The aim here is to find the biaxial strain in the (001) plane for which CrCo2CuO4 (C2/m) has a density of 5.80 g/cm³, within 0.01 g/cm³, using PET-OMat-S calculations in UPET. Runs are limited to -1, -0.5, 0, +0.5 and +1 %, and no intermediate settings are available.

We begin at -1 %, which gives 5.93 g/cm³. Physically, stretching a crystal usually lowers its density. As the value so far is too high, the next run was made with 0 %, which yields 5.86 g/cm³. A straight line through the last two runs reaches the target at about +0.86 %. The nearest available setting is +1 %, which gives 5.80 g/cm³. This agrees with the target of 5.80 g/cm³ within the tolerance, and the search ends after three runs.

The following table collects all of these runs in the sequence in which they were performed.

```
strain (%)  density (g/cm³)
-1                     5.93
0                      5.86
1                      5.80
```